Dependence of the mean nearest-neighbour distance of Sr2ZrTiO6 (I4/m) on strain along [110] under uniaxial stress

Aim: to find the strain along [110] under uniaxial stress at which the mean nearest-neighbour distance of Sr2ZrTiO6 (I4/m) reaches 2.106 Å, within 0.001 Å. Method: rigid-ion Morse calculations in LAMMPS 22 Jul 2025. No setting other than -2.25, -1.5, -0.75 and 0 % can be used in the runs.

First setting: −1.5 %. Result: 2.112 Å. At this stage the result is too high, and stretching a crystal usually moves its atoms apart. Setting −2.25 % is therefore run next. It gives 2.106 Å. That lies within the tolerance, and no further runs are needed.